We search 8 crystals of three elements for one with a band gap of 3.848 eV, within 0.200 eV. One candidate at a time is calculated with HSEsol in VASP 6.6.1. Before these calculations, the structures had been relaxed with PBEsol, which is a different method. The following table shows each candidate with its known mean atomic mass.

<table>
<tr><th>candidate</th><th>mean atomic mass (u)</th></tr>
<tr><td>BaTiO3 (C222_1)</td><td>46.64</td></tr>
<tr><td>GeSnO4 (I4_1md)</td><td>42.56</td></tr>
<tr><td>VWO5 (Pmc2_1)</td><td>44.97</td></tr>
<tr><td>Si2N2O (Cmc2_1)</td><td>20.04</td></tr>
<tr><td>Ga3InO6 (R3)</td><td>42.00</td></tr>
<tr><td>In2SbN (P-4m2)</td><td>91.35</td></tr>
<tr><td>Hg3Te2Se (P3m1)</td><td>155.99</td></tr>
<tr><td>CsNiCl3 (P6_3/mmc)</td><td>59.59</td></tr>
</table>

For crystals of three elements, earlier results give a useful rule: when the mean atomic mass is higher, the band gap is mostly smaller. The choice below follows this rule.

Starting with Hg3Te2Se, we obtain 0.000 eV. To raise the result, we choose a lower mean atomic mass. The candidate CsNiCl3 (59.59 u) gives 3.880 eV. No further crystals need to be checked, because this result is within the tolerance. This crystal is the one that was looked for.